**Data on VGe2Sb (R3m): volume per atom versus biaxial strain in the (0001) plane**

The search described below seeks the biaxial strain in the (0001) plane at which VGe2Sb (R3m) has a volume per atom of 19.32 Å³, within 0.04 Å³, with every run done with PBEsol in VASP. Runs are available at -1.6, -0.8, 0, +0.8 and +1.6 % and at no other settings, which means the setting in question can only be one of these.

At −1.6 %, the first value obtained is 18.79 Å³. It is known that stretching a crystal usually gives it more volume. With the current value too low, this pointed the search toward −0.8 %, and the run there gave 18.95 Å³. From a straight line through the last two runs, the target should be reached at about +1.05 %. The next run is therefore made at +0.8 %, the nearest setting available, and gives 19.33 Å³. Since the value is within the tolerance, the search ends at this run, having used three runs in total.

Each run mentioned above appears in the table that follows, listed in the sequence in which it was made.

```
strain (%)	volume per atom (Å³)
-1.6	18.79
-0.8	18.95
0.8	19.33
```